**Selecting among crystals that contain molybdenum by mean nearest-neighbour distance**

Among 12 crystals that contain molybdenum, we look for one with a mean nearest-neighbour distance of 1.702 Å, to within 0.030 Å. Candidates are calculated one after another with PET-OMat-S in UPET.

Each candidate comes with its mean atomic mass, which is already known:

```
candidate	structure	mean atomic mass (u)
HfTi2MoO8	P422	42
Ti3MoSi4	Pmm2	44
WMoSi2Ge2	I4_1md	80
Co2NiMo3	Cmmm	77
TiMoN2	P4/mmm	43
NbAlRhMo	P4mm	80
TiMoCN	P3m1	42
BaMoP2O8	C2/m	35
VMoGe4	P2_1/m	73
TiNbMo2	Cmmm	83
WMo	R3	140
HfMoN2	P3m1	76
```

Earlier results hold a useful trend for crystals that contain molybdenum. Their mean nearest-neighbour distances mostly rise with their mean atomic masses, so a higher mean atomic mass points to a larger mean nearest-neighbour distance, and this guides the choice.

The calculation for HfMoN2, the first candidate, gives 2.233 Å. Above the target: the next choice is BaMoP2O8, with a lower mean atomic mass of 35 u, giving 1.688 Å. Its value matches the target of 1.702 Å within the tolerance, so this is the crystal we were looking for.